### Search over biaxial strain in the (110) plane for a set density in AlNi (CsCl type)

This brief seeks the biaxial strain in the (110) plane that brings the density of AlNi (CsCl type) to 6.35 g/cm³ within 0.01 g/cm³, using PET-MAD-S 1.6 in UPET. The choice of setting is confined to -3, -2, -1 and 0 %.

Starting at 0 % gives 6.06 g/cm³. With the result too low and given that stretching a crystal usually lowers its density, the search moves to −1 %: 6.15 g/cm³. Drawing a straight line through the last two results gives about −3.2 %, so the next run is at −3 %, the nearest setting. It gives 6.34 g/cm³. This is within the tolerance, so the search ends.